# Steering the maximum zone-centre phonon frequency without LO shift of VSbC2 (single layer) with the biaxial strain in its plane

The goal is to find the biaxial strain in its plane at which the maximum zone-centre phonon frequency without LO shift of VSbC2 (single layer) comes to 733.3 cm⁻¹, give or take 1.0 cm⁻¹. The tool for this is PBE, run in VASP. Runs were possible at a fixed set of values, namely -1.2, 0, +1.2 and +2.4 %.

The first run, at 0 %, gives 725.5 cm⁻¹. The value is too low. One run cannot tell us the direction, so we try +2.4 % next. The result is 709.9 cm⁻¹.

By a linear estimate, the target lies near −1.2 %. The next run uses the closest setting, −1.2 %. It returns 733.6 cm⁻¹. It lies within the tolerance of the target. No further run is needed.